The task was to set the pressure so that InAlN2 (Pmn2_1) had a lattice parameter c of 5.262 Å, within 0.004 Å. Calculations with MACE-MPA-0 in MACE answered it. We could run the calculations at 0, 1.5, 3, 4.5 and 6 GPa and at no other settings.

First we tried 0 GPa. That gave 5.333 Å. The current value was too high. The next step followed from the fact that pressure usually shortens the lattice parameters. We chose 3 GPa. It gave 5.295 Å. We drew a straight line through the last two results. It hit the target near 5.6 GPa. We ran the closest setting, 6 GPa, and got 5.260 Å. The run at 6 GPa gave 5.260 Å and met the target. We stopped after three runs.